## Finding the thickness of a film with (001) faces that gives Nb (bcc) a chosen mean nearest-neighbour distance

We want the thickness of a film with (001) faces at which Nb (bcc) has a mean nearest-neighbour distance of 2.8211 Å. A deviation of up to 0.0030 Å is acceptable. The calculations use PET-MAD-S 1.6 in UPET. Only the settings 6.6, 11.6, 16.5 and 21.5 Å are open to us.

The search starts at 6.6 Å, which gives 2.7752 Å. The search starts at the edge of the range of settings. That first value is already too low. So every remaining candidate lies on one side. Next comes 11.6 Å. The result is 2.8094 Å. We moved in the right direction, but too little. The next setting, 16.5 Å, goes further. The result is 2.8211 Å. The result is close enough to 2.8211 Å. The search is complete after three runs.